Choice of share of Mo replaced by Nb for a target lattice parameter a in MoS2 (P6_3/mmc)

This entry determines, by r2SCAN+rVV10 calculations in the unnamed plane-wave code, the share of Mo replaced by Nb at which MoS2 (P6_3/mmc) attains a lattice parameter a of 3.3354 Å within 0.0080 Å. Only the settings 0, 25, 50, 75 and 100 % are open to calculation.

The run at 50 % comes first and gives 3.2676 Å. That is too low, and one run does not show which way to go, so I make a second run at 25 %. It gives 3.2202 Å. The linear estimate through the last two points is 86 %. Taking the nearest available setting, 75 %, I obtain 3.3027 Å. Drawing a straight line through the two latest results, I expect the target at roughly 95 %. The nearest setting I can use is 100 %. It gives 3.3386 Å. The result falls inside the tolerance, and I stop the search at this point.